To establish the share of Ti replaced by Zr at which the maximum zone-centre vibration frequency of TiO (P-62m) equaled 551 cm⁻¹ to within 4 cm⁻¹, a series of r2SCAN calculations was run in the unnamed code. Only the settings 0, 16.7, 50, 83.3 and 100 % were available for the calculations.

At 0 %, the initial run resulted in 599 cm⁻¹. An extreme setting was used first, and its result was too high. This left settings on one side only. Of these, 16.7 % was calculated next, with a result of 598 cm⁻¹. Continuing in the same direction beyond the last setting, a run at 83.3 % gave 549 cm⁻¹. With this value within the tolerance, the search ended. Interpolated between the runs, the value of 551 cm⁻¹ corresponded to a setting of about 80.6 %.